The question here is what biaxial strain in the (100) plane brings the in-plane stress of Ti2AlGa (Cmmm) to -3.5 GPa, to within 0.4 GPa. Calculations with PBEsol in GPAW 26.7.0 answer it. For this check, the available settings are -1.5, -0.75, +0.75 and +1.5 %, so the answer has to come from one of those.

The first calculation, at -0.75 %, gives -1.8 GPa.

More stretching needs more tensile stress. Given that the value is too high, -1.5 % is the sensible next setting, and it gives -3.6 GPa.

This one is inside the tolerance, and the search ends with two runs.

An interpolation between runs puts exactly -3.5 GPa at about -1.458 %.